Ga2O3 (R-3c): adjusting shear strain between [0001] and [1-100] to reach a required mean nearest-neighbour distance

In this example, runs with PET-MAD-S 1.6 in UPET 0.3.1 are made at different settings of shear strain between [0001] and [1-100] until the mean nearest-neighbour distance of Ga2O3 (R-3c) lies within 0.0005 Å of 1.9233 Å. Only the settings 0, +1.5, +3 and +4.5 % can be computed.

Starting at 0 %, the calculation gives 1.9265 Å. An extreme setting was used first, and the value it produced is above the target. Because no setting lies further out, the search proceeds inward to +3 %, which gives 1.9200 Å. The last two results, joined by a straight line, meet the target at about +1.5 %. At +1.5 %, the available setting closest to this, the result is 1.9236 Å. The target is reached within the tolerance after three runs, and the search ends here.